Using MACE-MPA-0+D3(BJ) in MACE 0.3.16, we determine at which thickness of a film with (10-10) faces the surface energy of GaN (wurtzite) comes to 1.778 J/m², within 0.006 J/m². The runs were limited to 5.5, 8.3, 11 and 13.8 Å, and any answer has to be chosen from among these settings.

A first calculation at 11 Å yields 1.901 J/m². Too high so far. A second point is needed to see the direction, and the run at 5.5 Å gives 1.778 J/m². The value is within the tolerance, which completes the search after two runs.